Choice of biaxial strain in the (110) plane to reach a specified volume per atom for ZnCu2SiTe4 (I-42m)

The aim is to find the biaxial strain in the (110) plane at which the volume per atom of ZnCu2SiTe4 (I-42m) reaches 26.41 Å³, to within 0.10 Å³. This is answered with HSE06 calculations in VASP. The available runs are restricted to -3, -1.5, 0, +1.5 and +3 %.

Run one is made at 0 % and gives 26.77 Å³. The value so far is too high. Since stretching a crystal usually gives it more volume, the next setting lies on the side this indicates, and -1.5 % gives 26.34 Å³.

This falls within tolerance, so the search is complete after two runs. Interpolation between the results puts the setting for exactly 26.41 Å³ at approximately -1.26 %.